Screening crystals of space group Pmmm that contain selenium for a target transverse speed of sound

Which of 8 crystals of space group Pmmm that contain selenium reaches a transverse speed of sound of 1.74 km/s, within 0.05 km/s? To answer this, I computed the transverse speed of sound of one candidate at a time with MACE-MPA-0 in MACE 0.3.16. From earlier calculations, I compiled the mean nearest-neighbour distance of all candidates, as listed below.

| candidate | mean nearest-neighbour distance (Å) |
|---|---|
| Sc2ZrAs2Se2 | 2.6903 |
| Ca3SnSe4 | 2.9831 |
| Mg2Pb2Te3Se | 3.0625 |
| Cd4TeSe2S | 2.8161 |
| Sn2Pb2Te3Se | 3.1690 |
| Sc2ZrAs2SeS | 2.6501 |
| Ge2Pb2Te3Se | 3.0812 |
| Ca3GeSe4 | 2.9299 |

The choice of candidates was guided by earlier results for crystals of space group Pmmm that contain selenium, in which a larger mean nearest-neighbour distance was mostly accompanied by a lower transverse speed of sound.

1. The first candidate was Ca3GeSe4, for which I obtained a transverse speed of sound of 2.79 km/s.
2. That is too high. Moving to a larger mean nearest-neighbour distance, I calculated Sn2Pb2Te3Se, whose mean nearest-neighbour distance is 3.1690 Å, and found 1.71 km/s.

This crystal is therefore the one I was looking for.